### Adjusting strain along [100] under uniaxial stress to reach a specified transverse strain in TiAl6W (C2/m)

At which strain along [100] under uniaxial stress does the transverse strain of TiAl6W (C2/m) reach −0.083 %, within 0.020 %? Calculations with PBEsol in VASP 6.6.1 are used to find it. Only the settings -1, -0.5, +0.5 and +1 % are available for runs.

The search begins at −1 %, which gives 0.187 %. The current value is too high. Since a crystal that is stretched in one direction usually shrinks across it, the next run uses −0.5 %, which gives 0.093 %.

A linear estimate from the last two runs puts the target near +0.44 %. The next run is at +0.5 %, the closest setting available, and gives −0.092 %. This is within the tolerance, and the search ends after three runs.

For reference, the runs described so far, in the order they were made:

```
strain (%)	transverse strain (%)
-1	0.187
-0.5	0.093
0.5	-0.092
```